## Determination of the biaxial strain in the (100) plane required for a given mean nearest-neighbour distance of PbTiO3 (P4mm)

The target is a mean nearest-neighbour distance of 1.9905 Å for PbTiO3 (P4mm), with a tolerance of 0.0006 Å. The biaxial strain in the (100) plane is varied between runs, each calculated with LDA in Quantum ESPRESSO 7.5. At settings other than 0, +1.2, +2.4 and +3.6 %, no runs could be done.

The first run, at 0 %, gives 1.9950 Å. At the outermost setting the first result exceeds the target. The remaining candidates all lie on one side of it, so +2.4 % follows, with the result 1.9867 Å. A straight line through the last two runs reaches the target at about +1.3 %. The nearest available setting is +1.2 %, which gives 1.9905 Å. This lies within the tolerance, and the search ends after three runs.